The search runs over 10 crystals of space group Imm2 that contain sulfur. The target density is 5.169 g/cm³, within 0.060 g/cm³. One candidate at a time gets a Stillinger-Weber calculation in LAMMPS. Before any run, we have the mean atomic mass of each candidate. It is listed below.

| candidate | mean atomic mass (u) |
|---|---|
| ZnCd2TeS2 | 80.3 |
| CdHg2S3 | 101.6 |
| Cd2HgS3 | 86.9 |
| Hg7Se6S | 136.4 |
| Cd5Te4S | 110.5 |
| ZnCd4Se2S3 | 76.9 |
| Zn2HgS3 | 71.3 |
| Cd5TeSe2S2 | 91.2 |
| Cd3HgTe3S | 119.1 |
| ZnCd2S3 | 64.4 |

Earlier results for crystals of space group Imm2 that contain sulfur show a trend. Those with a higher mean atomic mass mostly have a higher density. We use this to guide the choice.

1. The first candidate is Hg7Se6S. Its density comes out at 8.182 g/cm³.
2. That is too high. So we want a crystal whose mean atomic mass is lower. We take ZnCd2S3, with a mean atomic mass of 64.4 u. It gives 4.647 g/cm³.
3. Fit a line through the two latest results. It suggests a mean atomic mass of roughly 75.0 u. Among the rest, ZnCd4Se2S3 is closest with 76.9 u. That gives 5.147 g/cm³.

This meets 5.169 g/cm³ within the tolerance. So the search has found its crystal.